### Finding the pressure that gives SiC (zinc blende) the required volume per atom

We want the pressure at which SiC (zinc blende) has a volume per atom of 10.38 Å³, to within 0.02 Å³. The runs below use PBE in Quantum ESPRESSO 7.5. For this question, the choice is limited to 0, 2.5, 5, 7.5 and 10 GPa, since those are the only settings at which runs are possible.

Run 1 is at 0 GPa and yields 10.50 Å³.

At this point the result is too high. It is known that pressure lowers the volume per atom. Following that, the next run uses 2.5 GPa, and the value there is 10.38 Å³. This is acceptably close to the target of 10.38 Å³, so the search is complete.